Task: find, among 12 crystals that contain selenium, a crystal whose elastic constant C13 is 32 GPa (tolerance 1 GPa). Method: rev-vdW-DF2, program: VASP, one candidate per run.

The table gives the formation energy of the candidates, taken from earlier calculations.

```
candidate,structure,formation energy (eV/atom)
HfSeS,P3m1,-1.5384
Ge3Te2Se,P3m1,-0.1470
Cu2SeS,P4mm,-0.1160
CdSe,P6_3/mmc,-0.4637
W3MoTe3Se5,P3m1,-0.3784
In2TeSe,R3m,-0.3690
As4Se3,R-3m,-0.0858
WSnSe4,P-6m2,-0.2118
NbPtSe2S2,P3m1,-0.6872
HfSe2,CdI2 type,-1.3474
BiSbSe3,R3m,-0.3310
WMoSe4,P-6m2,-0.6168
```

Earlier results for crystals that contain selenium show that those with a higher formation energy mostly have a higher elastic constant C13. This guides the choice of the next candidate.

The search begins with Ge3Te2Se, which gives 23 GPa. The value is below the target. The next candidate, As4Se3, has a higher formation energy of -0.0858 eV/atom and yields 32 GPa. This is the crystal that was looked for. The search took two runs.